### Crystals that contain aluminium: search for a set longitudinal speed of sound

Among 12 crystals that contain aluminium, a crystal with a longitudinal speed of sound of 3.76 km/s, within 0.10 km/s, was sought. Candidates were calculated one after another with PET-OMat-S in UPET. Earlier calculations had already given the mean nearest-neighbour distance of every candidate. These values were as follows.

```
candidate,structure,mean nearest-neighbour distance (Å)
Sr4AlGa3Si4H4,P3m1,2.122
Al4SbAsP2,R3m,2.437
Hf2NbAlO8,Cmm2,1.985
Al2CuAgTe4,I-4,2.651
Al3In2P5,R3m,2.413
ZnAl2SnN4,Pm,1.935
AlGa5As6,P3m1,2.489
Ti2Al2Cu3Ag,Pm,2.546
AlIn3P4,P-43m,2.469
Al2Ga4P3N3,Pm,2.069
AlGa3In4As4P4,P1,2.476
Li2AlGaTe2Se2,P1,2.532
```

Among crystals that contain aluminium, a larger mean nearest-neighbour distance had mostly gone with a lower longitudinal speed of sound in earlier results, and the candidates were chosen accordingly.

AlGa5As6 was calculated first and gave 4.83 km/s. The result exceeded the target, and Al2CuAgTe4, whose mean nearest-neighbour distance was 2.651 Å, was chosen for its larger mean nearest-neighbour distance. It gave 3.71 km/s. This crystal met the tolerance, and the search stopped after two runs.